### Searching crystals that contain aluminium for a wanted minimum direct gap

Calculations with PBEsol in GPAW 26.7.0, one candidate at a time, should find which of 16 crystals that contain aluminium has a minimum direct gap of 3.490 eV within 0.100 eV. A relaxation with PBE precedes these calculations and supplies the structures.

The table below lists the mean atomic mass of each candidate, which is already known:

```
candidate,structure,mean atomic mass (u)
Zn2Al3GaO8,Cm,29.24
Al2AsP,P3m1,39.96
Al3BP2N2,Pm,22.71
ZnAl2O4,spinel,26.19
CsLaAl2As2,Pm,79.27
Al3Ga2Sb5,Cm,82.92
AlGa2As2P,Imm2,57.87
LaAlO3,cubic perovskite,42.78
Al5GaAs6,P3m1,54.51
AlGa2SbAs2,Cm,73.01
Al7Sb3As3P,P1,57.85
LaAl2BiO6,P4/mmm,49.78
AlIn3N4,P-43m,53.43
AlGa4As5,I-4,68.05
GaAlN2,Pmc2_1,31.18
Sc2Al3GaN6,Cm,27.05
```

Earlier results for crystals that contain aluminium show that those with a higher mean atomic mass mostly have a smaller minimum direct gap, and this guides the choice of the next candidate.

The first candidate, LaAl2BiO6, gives 3.085 eV. The result lies below the target. We therefore turn to LaAlO3, whose mean atomic mass of 42.78 u is lower, and obtain 3.500 eV. This crystal is therefore the one the search looks for.